Finding a target electron affinity among films with (110) faces

It is to be determined which of 10 films with (110) faces reaches an electron affinity of 3.13 eV, with a tolerance of 0.10 eV. The calculations are run one candidate at a time in VASP, with HSE06. The crystal structures had been relaxed with PBEsol before these calculations.

Values of band gap, known for each candidate from previous calculations, are summarised in the following table.

| candidate | crystal structure | film | band gap (eV) |
|---|---|---|---|
| Ga2SbP(110) | – | 9 Å, P at the surface | 1.076 |
| BP(110) | zinc blende | 19.2 Å | 1.119 |
| AlP(110) | – | 10 Å, P at the surface | 1.658 |
| InCuSe2(110) | I-42d | 10.2 Å | 1.471 |
| CaH2(110) | fluorite | 11.4 Å | 1.748 |
| CsF(110) | rock salt | 4.3 Å | 5.783 |
| NaHO(110) | P2_1/m | 9.4 Å | 4.265 |
| BaTe(110) | rock salt | 14.7 Å | 2.028 |
| Na2Mg2SbAs(110) | Pmma | 4.5 Å | 1.581 |
| TiC(110) | zinc blende | 6.7 Å | 0.977 |

For films with (110) faces, earlier results indicate that the electron affinity is mostly smaller when the band gap is larger. This trend was applied when selecting candidates. The first candidate is CaH2(110), for which 1.69 eV is obtained. With the result below the target, TiC(110) is calculated next, as its band gap of 0.977 eV is smaller. This yields 3.14 eV. Since the result lies within the tolerance of the target, the search among the crystals is ended here, after two runs.